We searched for the biaxial strain in the (001) plane at which GeSnS2 (Cm) had an in-plane stress of -1.2 GPa, allowing a deviation of 0.1 GPa. All runs used LDA in VASP 6.6.1. We restricted ourselves to -1.5, -0.75, +0.75 and +1.5 %, because no calculations could be carried out at any other setting.

As a starting point we chose -0.75 %. The result was -0.6 GPa.

We were too high at this stage. Since more stretching needs more tensile stress, we moved to -1.5 %, on the side that should correct this. That run gave -1.3 GPa.

The run at -1.5 % gave -1.3 GPa, which met the target. In total we made two runs.